The aim is a maximum zone-centre phonon frequency without LO shift of 343.7 cm⁻¹ (tolerance 2.0 cm⁻¹) for Ga2AsP (P3m1), to be reached by varying the biaxial strain in the (10-10) plane. Calculations use PET-OMat-S in UPET 0.3.1. Only the settings -3, -2, -1 and 0 % are admissible for the calculations.

At 0 %, the initial calculation yields 331.4 cm⁻¹.

The opening run at the edge of the range produced a value that is too low. With one side excluded, the search continues at -1 %, which yields 339.9 cm⁻¹.

The result moved toward the target without reaching it. A run further on, at -2 %, returns 348.4 cm⁻¹.

Between the neighbouring settings -2 % and -1 %, the results enclose the target of 343.7 cm⁻¹ without either falling inside the tolerance. The best available value is 339.9 cm⁻¹, obtained with -1 %. Interpolating linearly, the target would be reached at about -1.4 %.